The question is which of 12 crystals of space group R3m has a minimum direct gap of 2.3 eV, within 0.1 eV. We calculate the minimum direct gap one candidate at a time, with HSE06@PBE in GPAW 26.7.0. The crystal structures were relaxed beforehand with PBEsol. The table below lists the known mean atomic mass of each candidate.

| candidate | mean atomic mass (u) |
|---|---|
| ZrGe2N4 | 41.8 |
| RbO3F | 30.5 |
| Zn2TeSe | 84.3 |
| AlBPN | 20.7 |
| KBrO3 | 33.4 |
| ZrHf2N4 | 72.0 |
| GaBN2 | 27.1 |
| AgCNO | 37.5 |
| ZrSnS3 | 61.2 |
| B2SbP | 43.6 |
| CaZnO2 | 34.4 |
| ZrSiGe4N8 | 37.3 |

Earlier results for crystals of space group R3m show that those with a higher mean atomic mass mostly have a smaller minimum direct gap, and this guides the choice.

We start with AlBPN, which gives 2.5 eV. We are above the target, so we move to a higher mean atomic mass and take GaBN2 (27.1 u). The result is 4.8 eV. GaBN2 did not behave as the rule of thumb predicts, since its result moved away from the target. So the mean atomic mass is not everything, and we continue. Since the value is too high, we pick a candidate with a higher mean atomic mass. That is ZrSnS3, at 61.2 u, which yields 2.4 eV. This crystal satisfies the requirement, and we can stop after three runs.